## Looking through crystals of space group Immm that contain oxygen for a target band gap

Which of 11 crystals of space group Immm that contain oxygen has a band gap of 3.01 eV, within 0.10 eV? We calculate the band gap with LAK in VASP 6.6.1, one candidate at a time.

From earlier calculations, the candidates have the following values of mean nearest-neighbour distance.

```
candidate  mean nearest-neighbour distance (Å)
HfSiSn2O8                               1.9148
Si2GeSnO8                               1.8262
Hf3SiO8                                 1.9161
Sr2PdO3                                 2.1992
HfSiGe2O8                               1.8526
HfSi2SnO8                               1.8415
Zr2NbO6                                 2.2097
Li2PdO2                                 1.9723
CuBiO2                                  1.9369
Si3SnO8                                 1.8010
HfSi2GeO8                               1.8292
```

Earlier results for crystals of space group Immm that contain oxygen show that those with a larger mean nearest-neighbour distance mostly have a smaller band gap. We use this to guide the choice of the next candidate. First, we calculate HfSiGe2O8. The result is 3.39 eV. Since the result is above the target, we look for a larger mean nearest-neighbour distance. HfSiSn2O8, at 1.9148 Å, gives 3.01 eV. The search ends here, as this crystal matches what we were looking for.